Screening of crystals of three elements for a target density

To identify a crystal with a density of 3.414 g/cm³ (tolerance 0.300 g/cm³) among 11 crystals of three elements, PBE calculations were run in the unnamed code for one candidate at a time. For all candidates, the mean atomic mass had been determined previously. The values are listed below.

| candidate | structure | mean atomic mass (u) |
|---|---|---|
| CoNi2Pd | C2/m | 70.68 |
| LaAlO3 | cubic perovskite | 42.78 |
| CoWSi4 | P4/mmm | 59.19 |
| AlB3N4 | P6_3mc | 14.43 |
| NaGaF4 | I-4m2 | 28.12 |
| TiRuO4 | P2_1/c | 35.49 |
| ZrTiGe | Cmcm | 70.57 |
| Si4GeSn3 | P2 | 67.64 |
| In4SbN3 | P3m1 | 77.88 |
| Ni7Si2Sn2 | P3m1 | 64.04 |
| TiPtSn | half-Heusler | 120.55 |

The choice was guided by earlier results for crystals of three elements, in which a higher mean atomic mass mostly went with a higher density. Starting with Si4GeSn3, we obtained 4.283 g/cm³. The next candidate, Ni7Si2Sn2, was chosen for its lower mean atomic mass of 64.04 u, because the previous value was too high. It gave 7.919 g/cm³. Contrary to the expected trend, Ni7Si2Sn2 gave a value further from the target, which showed that the mean atomic mass was not the sole factor. The search was continued. As the last result was too high, the search moved to a lower mean atomic mass and took AlB3N4 (14.43 u), giving 3.386 g/cm³. This matched the target of 3.414 g/cm³ within the tolerance, so this crystal was the one being looked for.